At which thickness of a film with (11-20) faces does ZnInAsSe (R3m) reach a mean nearest-neighbour distance of 2.454 Å, within 0.002 Å? This is determined by calculations with HSE06 in the unnamed code. No runs are provided outside the set 4.2, 8.3, 12.5 and 16.7 Å.

Run 1: 8.3 Å, result 2.488 Å. Above target, direction unknown. Next run at 12.5 Å: 2.493 Å. Since the last step went the wrong way, 4.2 Å is tried on the other side. Result: 2.453 Å. The result matches 2.454 Å within the tolerance. The search ends after three runs.